The question here is which pressure sets the mean nearest-neighbour distance of ZnPbSeS (P3m1) to 2.534 Å, within 0.004 Å, and we answer it with PBE calculations in VASP 6.6.1. Only the settings 0, 2, 4 and 6 GPa are open to calculation.

We start at 0 GPa and obtain 2.571 Å. So far the result is too high, and pressure usually brings the atoms closer together. The search therefore continues with 2 GPa and obtains 2.536 Å. With this value inside the tolerance, no further run is needed.